A prescribed maximum gap near the Fermi level for SnO2 (rutile) and the share of O replaced by P required to reach it

Calculations with DD-r2SCANH, performed with the unnamed plane-wave code, are used to establish at which share of O replaced by P the maximum gap near the Fermi level of SnO2 (rutile) comes to 2.72 eV within 0.08 eV. All calculations were performed on structures that had been relaxed with r2SCAN beforehand. The settings open to calculation are restricted to 0, 3.12, 6.25 and 12.5 %.

The first run, at 0 %, gives 3.98 eV. A value that is too high was obtained in the first run, which used the end point of the range of settings. The remaining settings all lie on one side of it, and 6.25 % is taken next. It gives 2.53 eV.

The results at 0 % and 6.25 % bracket the target. A run is therefore made at 3.12 %, between them, and yields 2.74 eV. With this result the target of 2.72 eV is reached within the tolerance, and the search is ended. Interpolated between the runs, the setting for exactly 2.72 eV is about 3.42 %.